## Matching a target band gap within films with (110) faces that contain oxygen

We screen 14 films with (110) faces that contain oxygen for a band gap of 2.181 eV, allowing 0.100 eV, with sequential PBEsol calculations in Quantum ESPRESSO.

Earlier calculations give the following values of mean nearest-neighbour distance for the candidates.

| candidate | crystal structure | film | mean nearest-neighbour distance (Å) |
|---|---|---|---|
| TiO2(110) | C2/m | 7.1 Å | 1.817 |
| ScPO4(110) | I4_1/amd | 9.3 Å | 1.644 |
| SnSiO4(110) | C222_1 | 15.3 Å | 1.688 |
| MgZnO2(110) | P4/mmm | 6.4 Å | 2.108 |
| Nb4SbO5(110) | – | 10 Å, Sb at the surface | 2.043 |
| Si2N2O(110) | Cmc2_1 | 14.1 Å | 1.660 |
| NbVO4(110) | I4_1md | 9.4 Å | 1.896 |
| Zr2CO(110) | P4/mmm | 4.6 Å | 2.238 |
| IrMoO5(110) | Amm2 | 4.1 Å | 1.819 |
| PbO2(110) | rutile | 7.1 Å | 2.125 |
| NaAgO(110) | half-Heusler | 9.9 Å | 2.243 |
| Cu4SO(110) | P-43m | 6.4 Å | 1.923 |
| MgO(110) | rock salt | 11.9 Å | 2.053 |
| ZrO2(110) | I4_1/amd | 8.5 Å | 1.984 |

The choice of candidates follows a trend seen in earlier results for films with (110) faces that contain oxygen. In these, a larger mean nearest-neighbour distance usually comes with a smaller band gap.

The search begins with ZrO2(110), which yields 3.608 eV.

This is too high, so we turn to a crystal with a larger mean nearest-neighbour distance: MgZnO2(110), with a mean nearest-neighbour distance of 2.108 Å, gives 1.212 eV.

A straight line through the last two results puts the target at a mean nearest-neighbour distance of about 2.058 Å. Of the remaining candidates, MgO(110) comes closest (2.053 Å) and gives 2.157 eV.

This crystal is therefore the one we look for, and the search ends.